The goal is a band gap of 3.59 eV for Mg2TiO4 (P4_122), within 0.01 eV. We look for the biaxial strain in the (001) plane that gives it. The runs use PBE in SIESTA. The structures were relaxed beforehand. That was done with LDA. The catch is that runs exist for -4.5, -3, -1.5 and 0 % and for nothing in between.

First try: 0 %. That gives 3.61 eV.
With the extreme setting yielding an excessive value in the first run, the remaining candidates all lie on a single side. The subsequent calculation at -3 % returns 3.54 eV.
Use the last two points for a linear estimate. That gives about -0.9 %. The available setting nearest to it is -1.5 %, with 3.59 eV.
This is close enough. The run at -1.5 % gives 3.59 eV. The search needed three runs.

This table puts every run from the text in one place. It keeps the order in which they ran.

| strain (%) | band gap (eV) |
|---|---|
| 0 | 3.61 |
| -3 | 3.54 |
| -1.5 | 3.59 |